On the choice of share of Se replaced by S for a given lattice parameter a of BiSbTe2Se (R3m)

The question addressed is which share of Se replaced by S brings the lattice parameter a of BiSbTe2Se (R3m) to 7.252 Å, within 0.004 Å. Answers are obtained from LDA calculations carried out in SIESTA. Calculations are available only at the following settings: 0, 33.3, 66.7 and 100 %.

The initial setting is 0 %. This gives 7.335 Å.

The first run used the extreme setting, and the value it gave is too high. Only settings on one side of the range remain, so 66.7 % is tried next. It gives 7.279 Å.

A linear estimate from the last two runs places the target near 99 %. The closest setting available is 100 %, which yields 7.251 Å.

This agrees with the target of 7.252 Å within the tolerance, and the search ends after three runs.

All runs of this study are tabulated below in the order of their execution.

| share replaced (%) | a (Å) |
|---|---|
| 0 | 7.335 |
| 66.7 | 7.279 |
| 100 | 7.251 |